Target: Debye temperature of HfPtGe (half-Heusler) equal to 278 K within 1 K, varying biaxial strain in the (110) plane. Method PBEsol, code Quantum ESPRESSO. Only -1, 0, +1 and +2 % can be run, and nothing in between.

At 0 % the result is 281 K. Too high. With a single point the direction is unknown, so a second run at −1 %: 283 K. Since the last step went away from the target, a run at +1 % on the other side gives 278 K. The target was 278 K, and this result is within the tolerance, which ends the search.